### Finding the biaxial strain in the (0001) plane that gives GaBAs2 (R3m) a target elastic constant C33

I look for the biaxial strain in the (0001) plane at which the elastic constant C33 of GaBAs2 (R3m) comes to 213.99 GPa, within 1.00 GPa, using PBEsol in Quantum ESPRESSO. The available settings are 0, +0.8, +1.6 and +2.4 %, and I have no runs between them.

My first run is at 0 % and yields 227.36 GPa. At the extreme setting used first, the computed value is too high. The remaining settings lie on a single side, and +1.6 % is taken next. It gives 213.66 GPa. This result is within the tolerance, which ends the search after two runs.